Question: which of the 15 crystals of three elements has a Debye temperature of 301.16 K, within 10.00 K? I calculate the Debye temperature with PET-OMat-S in UPET, one candidate at a time. From earlier calculations I already have the volume per atom of each candidate:

| candidate | structure | volume per atom (Å³) |
|---|---|---|
| Al5NiPt | R3m | 14.95 |
| Mn2AsP | P2_1/c | 13.10 |
| Rh2WMo | P4/mmm | 14.85 |
| ScZnCu | Cmcm | 16.39 |
| V4SeS7 | R3m | 17.91 |
| ZnIr3N | Pm-3m | 13.59 |
| ZrTa2N3 | P-6m2 | 11.46 |
| Ti3NbMn4 | C2/m | 13.57 |
| YHfFe4 | F-43m | 14.84 |
| TiVO3 | cubic perovskite | 11.47 |
| Cu3PS3 | R3c | 17.71 |
| TlSbTe2 | R-3m | 34.99 |
| La4Ga2N5 | C2/m | 17.96 |
| VWSi | I4mm | 14.07 |
| PtIrSi2 | Pm | 14.91 |

In earlier results for crystals of three elements, volumes per atom and Debye temperatures mostly move in opposite directions, a larger volume per atom with a lower Debye temperature. That guides which candidate I try.

Run 1 is Mn2AsP, giving 521.82 K.

That is above the target. I move to a larger volume per atom and take La4Ga2N5 (17.96 Å³), which gives 300.54 K.

This crystal meets the target of 301.16 K, and the search is over.